### Tuning the minimum direct gap of LiHO (P4/nmm) by biaxial strain in the (001) plane

For LiHO (P4/nmm), which biaxial strain in the (001) plane gives a minimum direct gap of 5.129 eV, within 0.010 eV? Each run is an r2SCAN+D3(BJ) calculation in VASP 6.6.1. The calculations can be done at -2, -1, 0, +1 and +2 % and at no other setting.

Start at 0 %. Result: 5.082 eV.

The result is below the target. To find the direction, a second run is made at −1 %. Result: 5.136 eV. This lies within the tolerance. The search ends.